# Identification of a crystal with a specified density of states near the Fermi level among crystals of space group P2/m

The objective was a density of states near the Fermi level of 1.32 states/eV per atom, within 0.03 states/eV per atom, from one of 12 crystals of space group P2/m. Candidates were calculated one after another in CP2K with PBE. All calculations used structures previously relaxed at the PBEsol level.

Known values of the mean atomic mass for the candidates are tabulated below.

```
candidate     mean atomic mass (u)
Ta5Nb                       166.28
Ti4Si3Ge                     43.54
LaVMo2                       95.44
WMo3                        117.92
VFeB8                        19.33
ZrNbMo2                      94.01
AlNiCu2                      53.19
CaTiCd4Sb4                  102.46
CrFeB8                       19.43
ZrW2MoN4                     76.36
VPtTe4                      126.07
In2Au3Pd2Si3                111.76
```

For crystals of space group P2/m, earlier results indicated that the density of states near the Fermi level was mostly higher where the mean atomic mass was higher. The search made use of this.

A first calculation for AlNiCu2 returned 0.45 states/eV per atom. With the result too low, the search moved to a higher mean atomic mass: VPtTe4 (126.07 u), which gave 0.55 states/eV per atom. To bring the value up, a higher mean atomic mass was needed. Ta5Nb, at 166.28 u, was calculated and returned 1.30 states/eV per atom. The requirement was met, and no further crystals were examined.